Using PW91 in GPAW, we look for the pressure that brings the minimum direct gap of Cd4Te2SeS (Pm) to 0.33 eV, with a tolerance of 0.01 eV. The atomic positions and cell shapes were relaxed in advance, using PBE. The available settings are limited to 0, 0.5, 1, 1.5 and 2 GPa.

The first calculation is done at 0 GPa. It comes out at 0.29 eV.

The value from the first run, made at one end of the range of settings, is too low. The remaining candidates all lie on one side of it. Taking 0.5 GPa next, we get 0.31 eV.

A straight line through the last two runs reaches the target at about 1.00 GPa. The nearest setting available is 1 GPa, which gives 0.33 eV.

This lies within the tolerance around the target of 0.33 eV, and the search stops after three runs.